Using PBE+D3(BJ) in VASP 6.6.1, we calculate the ionisation energy of 12 films with (001) faces one after the other until one of them comes within 0.200 eV of 6.363 eV. Before these calculations, the structures were relaxed with a different method, PBEsol. Earlier calculations provide the band gap of every candidate, as summarized in the following table.

```json
[
  {"candidate": "Ba2PbO4(001)", "crystal structure": "I4/mmm", "film": "6.6 Å", "band gap (eV)": 1.567},
  {"candidate": "SiGeO4(001)", "crystal structure": "C2", "film": "12.7 Å", "band gap (eV)": 2.872},
  {"candidate": "KCl(001)", "crystal structure": "rock salt", "film": "6.2 Å", "band gap (eV)": 4.986},
  {"candidate": "ZnO(001)", "crystal structure": "rock salt", "film": "12.8 Å", "band gap (eV)": 0.825},
  {"candidate": "Ca3AsN(001)", "crystal structure": "Pnma", "film": "13.3 Å", "band gap (eV)": 0.478},
  {"candidate": "SiO2(001)", "crystal structure": "P4_32_12", "film": "7.0 Å", "band gap (eV)": 3.518},
  {"candidate": "Na3PS4(001)", "crystal structure": "I-43m", "film": "17.3 Å", "band gap (eV)": 2.365},
  {"candidate": "GeSnO4(001)", "crystal structure": "P2_1/c", "film": "4.9 Å", "band gap (eV)": 1.091},
  {"candidate": "KAgSiO3(001)", "crystal structure": "C2/c", "film": "10.0 Å", "band gap (eV)": 2.173},
  {"candidate": "SnO2(001)", "crystal structure": "rutile", "film": "4.8 Å", "band gap (eV)": 0.499},
  {"candidate": "SiGeSn(001)", "crystal structure": "C2/m", "film": "10.6 Å, H-capped", "band gap (eV)": 0.834},
  {"candidate": "Na3AlP2(001)", "crystal structure": "Ibam", "film": "6.7 Å", "band gap (eV)": 0.957}
]
```

In films with (001) faces, as earlier results show, the ionisation energy is mostly higher when the band gap is larger. This served as our guide in the search.

Our first candidate, KAgSiO3(001), gives an ionisation energy of 3.902 eV.

The last result falls short, so we go to KCl(001), where the band gap is larger (4.986 eV). The calculation gives 6.229 eV.

This is the crystal we were looking for, so the search ends here.